### Finding the share of S replaced by Se that gives MgHgS2 (R3m) the wanted lattice parameter a

We look for the share of S replaced by Se at which MgHgS2 (R3m) has a lattice parameter a of 4.3496 Å, within 0.0100 Å, and run PBE calculations in Quantum ESPRESSO 7.5 to find it. We pick the answer from 0, 16.7, 83.3 and 100 %, because those are the only settings we can run.

We start at 83.3 % and get 4.3189 Å. The result falls short, and a single run does not tell us which way to move. A run at 16.7 % gives 4.1844 Å. A straight line through the last two points meets the target at roughly 99 %. At 100 %, the nearest setting, we get 4.3507 Å. The result falls within the tolerance, and we stop after three runs.